The question addressed here is at which share of Pt replaced by Pd the volume per atom of ZnAlPt6 (P4/mmm) reaches 14.40 Å³, within 0.01 Å³, and calculations with VASP at the PBEsol level are used to answer it. It should be kept in mind that the available settings are limited to 0, 16.7, 41.7, 83.3 and 100 %.

The first run, at 83.3 %, gives 14.29 Å³. This value is too low, and since a single run cannot show which direction to take, a second run is made at 16.7 %, giving 14.48 Å³. A straight line through the last two runs reaches the target at about 45 %, and the nearest available setting, 41.7 %, gives 14.40 Å³. This lies within the tolerance, and the search ended there.